At which biaxial strain in the (11-20) plane would the in-plane stress of BN (wurtzite) come to 8.02 GPa, within 2.00 GPa? This was determined by GFN1-xTB calculations in tblite. Calculations could be carried out only at -1.6, -0.8, +0.8 and +1.6 %.

A first calculation was made at -1.6 %. The result was -17.23 GPa. Because more stretching needs more tensile stress, a result that was too low indicated which side to search next. The workflow ran +0.8 % and obtained 7.88 GPa. This met the tolerance, and no further runs were needed. In total, two runs were made.